## Finding the biaxial strain in the (001) plane that gives Sc2SiGeO7 (Cm) a chosen strain normal to the plane

I tried to determine the biaxial strain in the (001) plane at which Sc2SiGeO7 (Cm) reaches a strain normal to the plane of 1.567 %, allowing a deviation of 0.200 %. All runs were done with PBEsol in the unnamed plane-wave code. My calculations are limited to the settings -1.6, -0.8, +0.8 and +1.6 %.

I started at +0.8 % and got -0.825 %.

Because a crystal that is stretched in a plane usually gets thinner across it, and my value was too low, I tried -1.6 % next and obtained 1.649 %. Because this result is within the tolerance of the target, I did not need any further runs.